For CuAuPd4Sn2 (Pmmm), we search for the biaxial strain in the (001) plane that yields a volume per atom of 16.54 Å³, allowing a deviation of 0.02 Å³. Each trial is a calculation with SOGGA11 in VASP. The settings available for the runs are limited to -4.5, -3, -1.5 and 0 %.

The search opens with a run at 0 %, and the result is 16.71 Å³. The result up to this point is too high. It is known that stretching a crystal usually gives it more volume, so the setting has to be shifted accordingly, and with -3 % the calculation gives 16.38 Å³. From the last two points, a straight line hits the target at about -1.5 %. Running at -1.5 %, as close as the settings allow, yields 16.55 Å³. That is within the tolerance around the target of 16.54 Å³, which brings the search to an end.

The runs described above are gathered in the table that follows, arranged in the order in which they were performed.

| strain (%) | volume per atom (Å³) |
|---|---|
| 0 | 16.71 |
| -3 | 16.38 |
| -1.5 | 16.55 |